### Which of the crystals that contain ruthenium has the degree of spin polarisation near the Fermi level we need

The question for this entry: which of 13 crystals that contain ruthenium has a degree of spin polarisation near the Fermi level of 48 %, within 3 %? We calculate the degree of spin polarisation near the Fermi level with r2SCAN in VASP 6.6.1, one candidate at a time. We did not relax the structures again here. They come from an earlier relaxation with PBEsol.

Each candidate's mean atomic mass is known in advance and given below.

```
candidate   structure  mean atomic mass (u)
Co6RhRu          Pmm2                    70
Co3Ni2Ru         Pmmm                    66
CoPdPtRu         Pmmm                   115
La2AlRuO6      P4/mmm                    50
CoRu2           P-3m1                    87
SrRu2PbO6       I-42m                    59
PdRuSi          P-62m                    79
SrCaTaRuO6      F-43m                    51
CoIrRu           I4mm                   117
Co5NiRu2       P4/mmm                    69
CoNiPtRu3        P4mm                   103
ZrRuPb2O6      P4/mmm                    70
BaCaRu2O6      P4/mmm                    48
```

Among crystals that contain ruthenium, a higher mean atomic mass mostly goes with a lower degree of spin polarisation near the Fermi level, according to earlier results. This tells us where to look first.

We begin with Co6RhRu and obtain 33 %. The result is below the target. We move to a lower mean atomic mass and pick SrRu2PbO6 (59 u), which gives 74 %. Fitting a straight line to the last two results gives an estimated mean atomic mass of 66 u. Co3Ni2Ru, at 66 u, is the best match left. It yields 46 %. The result lies within the tolerance, so this crystal is the one we wanted.